**Finding the pressure that gives ZnS (R3m) the wanted volume per atom**

At which pressure does the volume per atom of ZnS (R3m) reach 19.17 Å³, within 0.10 Å³? To answer this I ran calculations with PET-OMat-S+D3(BJ) in UPET. The calculations can only be carried out at 0, 3, 6 and 12 GPa, so the answer is limited to these settings.

At 0 GPa, the first calculation gave 19.47 Å³. It is known that pressure lowers the volume per atom. As the value was too high, the next run used 6 GPa, and the result was 18.20 Å³. The target therefore lies between the results at 0 GPa and 6 GPa, so the next run was at 3 GPa, between the two. It gave 18.77 Å³. Neither 0 GPa nor 3 GPa gives a result within the tolerance, although these two settings are neighbours and their results lie on either side of 19.17 Å³. Of the two, 0 GPa comes closest with 19.47 Å³. Interpolating linearly between them would put 19.17 Å³ at about 1.3 GPa.